The question is which of 14 crystals of space group Pnma has a mean nearest-neighbour distance of 2.91 Å, within 0.05 Å. The mean nearest-neighbour distance is calculated for one candidate at a time with PET-MAD-S 1.6 in UPET 0.3.1.

As a guide, the mean atomic mass of all candidates is listed here.

```
candidate	mean atomic mass (u)
WSbO5	55.1
CuPS	42.2
ZrPb	149.2
WAsO5	48.4
PtSi	111.6
Zr2CN	52.1
WPO5	42.1
SrI2	113.8
ZrTe	109.4
TaS	106.5
ZrNiGe	74.2
GeAs2S4	50.1
CaTiO3	27.2
TaFeP	89.3
```

Among crystals of space group Pnma, the earlier results show a trend: a higher mean atomic mass mostly comes with a larger mean nearest-neighbour distance. This tells us where to look. For the first calculation I took TaS. The result is 2.52 Å. That is too low, so the next candidate should have a higher mean atomic mass: ZrPb, with 149.2 u. It gives 2.95 Å. This crystal matches the target within tolerance, which ends the search.